Finding the biaxial strain in the (001) plane that gives BaSiO3 (Amm2) a wanted volume per atom

We want the volume per atom of BaSiO3 (Amm2) to be 13.762 Å³, within 0.040 Å³, and vary the biaxial strain in the (001) plane to get there. The calculations use rigid-ion Morse in LAMMPS. Possible runs are restricted to the settings -2, -1, 0, +1 and +2 %.

Starting at 0 %, the value comes out as 13.360 Å³. The value so far is too low. Since stretching a crystal usually gives it more volume, the next setting should lie on the side that corrects this, so the next run uses +1 %. It gives 13.566 Å³. A linear estimate through the two latest runs points to about +2.0 %. Taking the nearest setting, +2 %, we obtain 13.777 Å³. The result falls within the tolerance. No further runs are needed.